For SbSeI (Pnma), the share of Se replaced by S is sought at which the formation energy amounts to -0.506 eV/atom, with a tolerance of 0.003 eV/atom. Calculations with PBE+D3(BJ) in VASP 6.6.1 serve to find it. The settings open to calculation are restricted to 0, 25, 50, 75 and 100 %.

At 100 %, the first run yields -0.542 eV/atom. A value that is too low was obtained in the first run, which used the end point of the range of settings. The remaining settings all lie on one side of it, and 75 % is taken next. It gives -0.524 eV/atom. A straight line through the last two runs reaches the target at about 50 %. The nearest available setting is 50 %, which gives -0.505 eV/atom. This value lies within the tolerance of the target, so the search is concluded after three runs.